At which share of Sn replaced by Ge does the lattice parameter a of Si5Sn3 (Cm) come to 4.13 Å, to within 0.01 Å? This question is addressed through PET-OMAD-S calculations carried out in UPET. Runs are possible at 0, 33.3, 66.7, 83.3 and 100 % and at no other settings.

The initial run was made at 83.3 % and produced 3.94 Å.

The result lies below the target. Since one run alone does not indicate the direction of change, a further calculation was performed at 100 %. It gave 3.90 Å.

A linear estimate from the last two results places the target at about 4 %. The run was made at 0 %, the closest setting available, and yielded 4.13 Å.

The search is therefore complete, having required three runs in total.